Using CP2K with PBE+D3(BJ), candidates from 11 crystals of space group P3m1 are calculated one by one until one has a minimum direct gap of 0.87 eV within 0.07 eV. Earlier calculations give the volume per atom of each candidate:

\begin{tabular}{lr}
\hline
candidate & volume per atom (Å³) \\
\hline
Ga2InP3 & 22.08 \\
MgZnO2 & 12.16 \\
AlGa2N3 & 11.25 \\
ZnCdSe2 & 25.77 \\
Cd2TeSe & 31.86 \\
Al4Se3S & 23.70 \\
Zn3Se2S & 21.73 \\
AlIn2P3 & 23.78 \\
Ga2AsP & 21.69 \\
SrGaSnH & 21.75 \\
Al2GaSb3 & 29.27 \\
\hline
\end{tabular}

Earlier results for crystals of space group P3m1 show that those with a larger volume per atom mostly have a smaller minimum direct gap. This guides the choice.

Starting with SrGaSnH gives 0.54 eV. With the value too low, Ga2AsP is tried next for its smaller volume per atom of 21.69 Å³. Result: 0.83 eV. The search ends here, after two runs: this crystal meets the target, 0.87 eV.